Selection of a crystal with a required mean nearest-neighbour distance from crystals of three elements

This entry records the search for a crystal, among 14 crystals of three elements, with a mean nearest-neighbour distance of 2.41 Å, within 0.03 Å. The mean nearest-neighbour distance is calculated with PBEsol in VASP, one candidate at a time. The following table lists the candidates together with their mean atomic mass, which is already known.

| candidate | structure | mean atomic mass (u) |
|---|---|---|
| NaSmO2 | P6_3/mmc | 51.3 |
| CuPTe2 | P-4m2 | 87.4 |
| LiAlAu2 | Heusler | 107.0 |
| AlGaNi2 | Heusler | 53.5 |
| Al2NiCu | R3m | 44.1 |
| AlIn3Au2 | Cmmm | 127.6 |
| SnC5N8 | I-4 | 20.8 |
| Pt3Ir5Si4 | P3m1 | 138.2 |
| TaNbSe5 | I4mm | 95.5 |
| BaBeTe2 | R-3m | 100.4 |
| HfWO5 | Pmm2 | 63.2 |
| VGe2Sn | P-4m2 | 78.7 |
| Lu3TiH8 | Pm-3m | 48.4 |
| MgZn3O4 | P4/mmm | 35.6 |

The search is guided by earlier results for crystals of three elements: in these, a higher mean atomic mass is mostly accompanied by a larger mean nearest-neighbour distance. MgZn3O4 is taken as the starting candidate, and its mean nearest-neighbour distance is found to be 2.12 Å. Too low. The search turns to HfWO5, whose mean atomic mass of 63.2 u is higher, and finds 1.89 Å. With HfWO5, the value departs from the target rather than approaching it, so the mean atomic mass cannot be the sole guide. The search is continued. With the value too low, LiAlAu2 is chosen next for its higher mean atomic mass of 107.0 u. The calculation returns 2.69 Å. Linear estimation from the two latest results points to a mean atomic mass near 91.7 u. The remaining candidate closest to this is TaNbSe5 (95.5 u), for which the result is 2.43 Å. This lies within the tolerance around the target of 2.41 Å, so this crystal is the one sought. The search required four runs.